# Finding the pressure that gave Al2In2BN5 (R3m) a set minimum direct gap

Task: find the pressure at which the minimum direct gap of Al2In2BN5 (R3m) reached 0.404 eV, within 0.005 eV. Calculations were run with PBE in Quantum ESPRESSO 7.5. The runs were limited to 0, 3, 6 and 12 GPa. No other settings were possible.

The first run, at 0 GPa, gave 0.363 eV. The result of the first run, made at an end of the range of settings, was too low. That left only the settings on one side. 6 GPa was tried next and gave 0.413 eV. The target lay between the results at 0 GPa and 6 GPa, so the next run was at 3 GPa, between them. It gave 0.390 eV. The search stopped without success. Runs at the neighbouring settings 3 GPa and 6 GPa fell on either side of the target, 0.404 eV, both outside the tolerance. 6 GPa was the closer, with 0.413 eV. By linear interpolation the target corresponded to about 4.8 GPa.